Among 11 crystals of three elements, one with a mean nearest-neighbour distance of 2.1166 Å is sought, within 0.0300 Å. The mean nearest-neighbour distance comes from PBEsol runs in SIESTA 5.4.2, one candidate after the other.

Candidates with their known mean atomic mass:

| candidate | structure | mean atomic mass (u) |
|---|---|---|
| Nb3Al7Ru2 | Fmmm | 55.81 |
| ScAlAu2 | Heusler | 116.47 |
| PbTiO3 | cubic perovskite | 60.61 |
| Ti3CN2 | I4/mmm | 30.60 |
| Ni3Cu3Sn2 | R-3m | 75.52 |
| K2PtCl6 | P4/mnc | 54.00 |
| HfAgS2 | R3m | 87.62 |
| Cu3PS4 | Pmn2_1 | 43.73 |
| Ag6SiSb | Pmm2 | 99.63 |
| Mg4ZnSb | R-3m | 47.39 |
| AuSn2Pb2 | Ccc2 | 169.76 |

The choice is guided by earlier results for crystals of three elements: where the mean atomic mass is higher, the mean nearest-neighbour distance is mostly larger as well. AuSn2Pb2 comes first. Its mean nearest-neighbour distance is 2.9161 Å. The result exceeds the target, so a crystal with a lower mean atomic mass follows. PbTiO3, with 60.61 u, gives 2.1283 Å. The result lies within the tolerance, so this is the crystal being sought.